Sought: the share of Cd replaced by Hg at which the density of ZnCd3S4 (Amm2) reaches 5.190 g/cm³, within 0.100 g/cm³. This is answered by calculations with SevenNet-l3i5 in SevenNet. Runs can be performed at the following settings only: 0, 33.3, 66.7 and 100 %.

A first run at 66.7 % gives 5.864 g/cm³. Too high. Since one run does not show which way to go, 33.3 % is tried next and gives 5.178 g/cm³.

This is close enough to the target. The search was completed in two runs. Interpolation between runs puts exactly 5.190 g/cm³ at about 33.9 %.